# Finding the crystal among crystals that contain zinc with the wanted volume per atom

The aim here is to find, among 11 crystals that contain zinc, one with a volume per atom of 30.4 Å³ to within 0.7 Å³. Each candidate gets its own B1WC calculation in VASP 6.6.1, one after the other.

The mean atomic mass is already known for every candidate and is listed below.

| candidate | mean atomic mass (u) |
|---|---|
| ZnSnO3 (R3c) | 46.42 |
| HgZnTe2 (P3m1) | 130.29 |
| HfZnN2 (P3m1) | 67.97 |
| ZrZnN2 (P3m1) | 46.15 |
| ZnO (wurtzite) | 40.69 |
| Zn2CdO3 (Cmc2_1) | 48.53 |
| ZnCd5O6 (P31m) | 60.29 |
| ZnCdO2 (Cm) | 52.45 |
| TiZnN2 (P3m1) | 35.32 |
| ZnCdSn2O6 (R3) | 51.12 |
| ZnHg3TeSe2S (Amm2) | 123.09 |

Earlier results for crystals that contain zinc show that those with a higher mean atomic mass mostly have a larger volume per atom. We use this to guide the choice.

The search opens with ZnCdO2. Its volume per atom is 13.7 Å³.

Since we fell short, the next candidate is HgZnTe2, whose mean atomic mass is higher at 130.29 u. It comes out at 30.8 Å³.

That matches the target of 30.4 Å³, so this crystal is our answer and the search is done.